Which of 14 crystals of space group P4_322 has a volume per atom of 13.5 Å³, within 0.1 Å³? I calculated the volume per atom with PBE+U in VASP, one candidate at a time.

The table gives the mean atomic mass of each candidate, which I knew beforehand:

```
candidate  mean atomic mass (u)
NaTaFeO4                  46.25
NaMnSbO4                  37.67
Li2MnF4                   20.69
VCd2O4                    48.54
VAgBiO4                   61.68
ZrMnZnO4                  39.36
ZnCrRhO4                  40.61
LiTaCoO4                  44.40
TaFeAgO4                  58.38
NaVSbO4                   37.10
TaMnAgO4                  58.25
NbTlFeO4                  59.59
NaTaNiO4                  46.66
NaNbNiO4                  34.08
```

Among crystals of space group P4_322, earlier results suggest that a higher mean atomic mass mostly goes with a larger volume per atom. That gave me a way to choose. The first candidate is NaMnSbO4, and its volume per atom comes out as 13.2 Å³. That is too low, so next comes a crystal with a higher mean atomic mass: ZnCrRhO4, with 40.61 u. It gives 11.1 Å³. With ZnCrRhO4, the value went the wrong way despite the rule of thumb. Clearly the mean atomic mass is not the whole story, and the search continues. Falling short of the target, I turned to a crystal with a higher mean atomic mass, VAgBiO4 at 61.68 u. It gives 14.9 Å³. The linear estimate from the last two results is a mean atomic mass of about 53.92 u. TaMnAgO4, with 58.25 u, is nearest among those left and gives 13.8 Å³. That is too high, so next comes a crystal with a lower mean atomic mass: NaTaNiO4, with 46.66 u. It gives 12.2 Å³. Falling short of the target, I turned to a crystal with a higher mean atomic mass, VCd2O4 at 48.54 u. It gives 13.4 Å³. This is the crystal I was looking for, and the search ends after six runs.